# Locating the share of In replaced by Ga that yields the required band gap in InAs (zinc blende)

To find the share of In replaced by Ga giving InAs (zinc blende) a band gap of 1.006 eV (tolerance 0.040 eV), a series of rSCAN calculations was carried out in GPAW. Structural relaxation was carried out separately, with r2SCAN, before these values were calculated. The settings open to calculation are limited to 25, 50, 75 and 100 %.

Starting at 25 %, the result is 0.180 eV. With the first result too low at an end of the range, only one side of the settings was left to try. Setting 50 % came next and yielded 0.279 eV. The last step went the right way but not far enough, so the next run is at 75 %. It gives 0.561 eV. This moved towards the target but fell short. A run further on, at 100 %, gives 0.980 eV. As this is within the tolerance around the target, the search ends.